To identify the biaxial strain in the (001) plane giving a mean nearest-neighbour distance of 1.9840 Å (tolerance 0.0010 Å) for CoRh2O4 (spinel), we performed r2SCAN calculations in VASP 6.6.1 at several settings. Runs are available at -2, -1, 0, +1 and +2 % and at no other settings.

Starting at 0 %, we obtain 1.9955 Å. Given that stretching a crystal usually moves its atoms apart, and that the value found so far is too high, the search continues at -1 %. The result there is 1.9881 Å. A linear estimate based on the last two points places the target near -1.6 %. We therefore ran at -2 %, the closest setting available, and obtained 1.9817 Å. Although the target of 1.9840 Å is bracketed by the results for the adjacent settings -2 % and -1 %, both lie outside the tolerance. Of the two, -2 % gives the closer value, 1.9817 Å. Linear interpolation suggests that the target would be reached at roughly -1.6 %.